Selecting from sheets that contain selenium by electron affinity

This section searches 13 sheets that contain selenium for one with an electron affinity of 4.064 eV, within 0.040 eV, calculating one candidate at a time with LDA in PySCF 2.15.1. Structural relaxation preceded the calculations and was done with rev-vdW-DF2. For each candidate, earlier calculations provide the band gap:

| candidate | form | band gap (eV) |
|---|---|---|
| WSe2 | turned 180°, Se over a hollow | 1.46 |
| PbSe | 2 layers | 0.96 |
| SnSe | 3 layers | 0.61 |
| PdPtSe2S2 | 2 layers | 0.82 |
| PtSn3Se8 | single layer | 0.89 |
| Sn4TeSe2S | 2 layers | 0.39 |
| Sn2SeS | single layer | 1.07 |
| GeSe | 4 layers | 0.78 |
| MoSe2 | 2 layers | 1.16 |
| Ge2Sb2Se5 | single layer | 0.57 |
| Ge2SeS | single layer | 1.22 |
| Sb4Te3Se3 | 2 layers | 0.25 |
| Ge2TeSe | single layer | 0.58 |

Since earlier results for sheets that contain selenium show a smaller electron affinity mostly where the band gap is larger, the candidates are chosen with this in mind. A first calculation, for PbSe, yields an electron affinity of 3.793 eV. The next candidate, GeSe, has a smaller band gap (0.78 eV), as the last result was too low. It gives 3.906 eV. According to a straight line through the last two results, the target corresponds to a band gap near 0.53 eV. Ge2Sb2Se5, whose band gap of 0.57 eV is closest among those left, yields 4.822 eV. For SnSe, chosen for its larger band gap of 0.61 eV after a result that was too high, the calculation gives 4.050 eV. This is the crystal that was looked for, and the search ends here.